At which thickness of a film with (11-20) faces does the mean nearest-neighbour distance of In2SbAs (R3m) come to 2.7154 Å, within 0.0006 Å? SevenNet-0 calculations in SevenNet 0.13.0 were used to find out. The available runs covered 4.5, 6.7, 8.9 and 11.1 Å, and nothing in between or beyond.

The first run, at 6.7 Å, gave 2.7110 Å.

The result fell short of the target, and a single run did not show which way to go. A second run at 4.5 Å gave 2.6951 Å.

Since the step had gone the wrong way, the next run was made at 8.9 Å, giving 2.7138 Å.

Moving further in the same direction, a run at 11.1 Å yielded 2.7153 Å.

The result met the target of 2.7154 Å within the tolerance, so no further runs were made.